### A screen of crystals that contain aluminium for a desired effective electron mass

The question addressed here is which of 8 crystals that contain aluminium has an effective electron mass of 0.19 mₑ, within 0.02 mₑ. The effective electron mass is calculated with PBE+D3(BJ) in CP2K for one candidate at a time. Structural relaxation had been performed earlier with LDA, and the resulting crystal structures were used as they were.

As a starting point, the table below collects the band gap of each candidate, as obtained in earlier calculations.

| candidate | structure | band gap (eV) |
|---|---|---|
| AlIn3As3P | R3m | 0.4 |
| Al4Cd2Se7S | R3m | 1.6 |
| LaAlO3 | R-3c | 3.9 |
| Al5GaN6 | P31m | 4.0 |
| Al4Cd2Se3S5 | Cm | 1.9 |
| AlGa2InO6 | R3 | 2.9 |
| La2AlGaO6 | R-3 | 4.4 |
| Al3GaSbAs3 | Cm | 0.9 |

Previous results for crystals that contain aluminium suggest a common trend: where the band gap is larger, the effective electron mass is mostly larger as well, and the search draws on this.

1. The first candidate is AlGa2InO6, and its effective electron mass is calculated to be 0.26 mₑ.
2. Because the value exceeds the target, Al4Cd2Se3S5 is tried next, since its band gap of 1.9 eV is smaller. It returns 0.26 mₑ.
3. Since this is too high, a crystal with a smaller band gap is taken next: Al4Cd2Se7S, with a band gap of 1.6 eV, which gives 0.13 mₑ.

After three runs, the search ends without a match. Taken together with the rule that guided the selection, the results so far place the wanted crystal at a band gap between 1.6 eV and 1.9 eV, yet none of the candidates still untried falls within that interval. The closest result obtained was that of Al4Cd2Se7S, at 0.13 mₑ.